# Crystals of space group Pnnm: selection by lattice parameter b

Which of 8 crystals of space group Pnnm has a lattice parameter b of 5.7119 Å, within 0.0300 Å? To answer this, the lattice parameter b is computed with revPBE, using SIESTA 5.4.2, for one candidate at a time.

The following table gives the known mean atomic mass of every candidate.

| candidate | mean atomic mass (u) |
|---|---|
| NiP2 | 40.2 |
| NiPb2 | 157.7 |
| PtS2 | 86.4 |
| NiAs2 | 69.5 |
| IrS2 | 85.4 |
| NiSb2 | 100.7 |
| RuS2 | 55.1 |
| CuS2 | 42.6 |

Among crystals of space group Pnnm, a higher mean atomic mass has mostly gone with a larger lattice parameter b in earlier results, and the search makes use of this.

For the first candidate, NiP2, the calculated lattice parameter b is 5.5271 Å. The result lies below the target, so the search turns to NiAs2, whose mean atomic mass of 69.5 u is higher. Its calculated value is 5.9048 Å. The last two results, joined by a straight line, indicate a mean atomic mass of about 54.5 u. The next candidate is therefore RuS2, whose mean atomic mass of 55.1 u is closest, and the calculation gives 5.7064 Å. This is close enough to the target of 5.7119 Å, and the search among the crystals ends here.